Target: a maximum zone-centre phonon frequency without LO shift of 721 cm⁻¹, within 20 cm⁻¹. Candidates: 12 crystals of space group R3m. I calculate them one by one with PET-OMat-S, in UPET.

The mean nearest-neighbour distance of every candidate is already known from earlier calculations. I list them here.

```
candidate	mean nearest-neighbour distance (Å)
CrAgSe2	2.5536
Ti2AlCo	2.5855
Mg4Hg4Se3S5	2.5441
Si6SnC	2.1648
GaIn2BSb4	2.5966
MgTiO3	1.8769
Al4Ga3As2N5	2.0646
LiAlTe2	2.6096
CoIr2Ru2	2.6288
Mg5Hg3Se4S4	2.5537
Si3C	2.0309
Zn2TeS	2.4431
```

Among crystals of space group R3m, a larger mean nearest-neighbour distance has mostly gone with a lower maximum zone-centre phonon frequency without LO shift in earlier results. This guides my choice.

The first calculation, for CrAgSe2, gives 258 cm⁻¹.

That is below the target. Next is MgTiO3, with a smaller mean nearest-neighbour distance of 1.8769 Å. Result: 705 cm⁻¹.

That is the crystal sought. I needed two runs to find it.